Let's search 13 crystals that contain sulfur for one whose Fermi velocity comes to 1.9 ×10⁵ m/s, within 0.1 ×10⁵ m/s, calculating one candidate at a time with LDA in GPAW. Just so it's clear where the structures come from, they had been relaxed with rev-vdW-DF2 beforehand, not with the method used for these values. Here is the mean atomic mass of each candidate, which is already known:

| candidate | structure | mean atomic mass (u) |
|---|---|---|
| CoSO | P3m1 | 35.7 |
| FeS | P4/nmm | 44.0 |
| CrS2 | CdI2 type | 38.7 |
| PdPtTeS | R3m | 115.3 |
| HgBiS2 | P3m1 | 118.4 |
| TiSeS | P3m1 | 53.0 |
| PtSeS | P3m1 | 102.0 |
| NbS2 | R3m | 52.3 |
| CuBiS2 | P3m1 | 84.2 |
| HgSnTeS | Amm2 | 119.7 |
| NiPtTeS | R3m | 103.4 |
| Ni2SeS | P4mm | 57.1 |
| WSeS | P3m1 | 98.3 |

Because earlier results for crystals that contain sulfur show a higher mean atomic mass mostly paired with a higher Fermi velocity, the mean atomic mass guides which candidate to try. Our first calculation is for Ni2SeS, which comes to 3.2 ×10⁵ m/s. The result exceeds the target, and the search turns to a lower mean atomic mass. The choice is CoSO, at 35.7 u, which yields 1.9 ×10⁵ m/s. So this is the crystal we were looking for.